**Choosing the biaxial strain in its plane that gives Sb2S3 (single layer) its target maximum zone-centre phonon frequency without LO shift**

Which biaxial strain in its plane gives Sb2S3 (single layer) a maximum zone-centre phonon frequency without LO shift of 268.8 cm⁻¹, within 0.9 cm⁻¹? Runs with PET-OMat-S in UPET 0.3.1 settle this. The available settings are -1, -0.5, 0, +0.5 and +1 %. Runs cannot be performed anywhere else.

Starting at +0.5 %, the calculation gives 274.5 cm⁻¹. The result is too high. To find the direction a second run is needed: at −0.5 % it gives 283.8 cm⁻¹. A straight line through the last two runs reaches the target at about +1.11 %. The nearest available setting is +1 %, which gives 269.4 cm⁻¹. This falls within the tolerance, which ends the search.